**Finding the biaxial strain in the (001) plane that gives Ag2As2Te3S3 (Cm) a target density**

At which biaxial strain in the (001) plane does the density of Ag2As2Te3S3 (Cm) reach 4.60 g/cm³, within 0.01 g/cm³? You answer this with PBE calculations in GPAW 26.7.0. You can run the calculation only at -0.5, 0, +0.5 and +1 %.

A first calculation at 0 % gives 4.57 g/cm³. The current value is too low. From physics we know that stretching a crystal usually lowers its density, so -0.5 % is the sensible next choice. It yields 4.60 g/cm³. That meets the target within the tolerance. The search ends here, after two runs.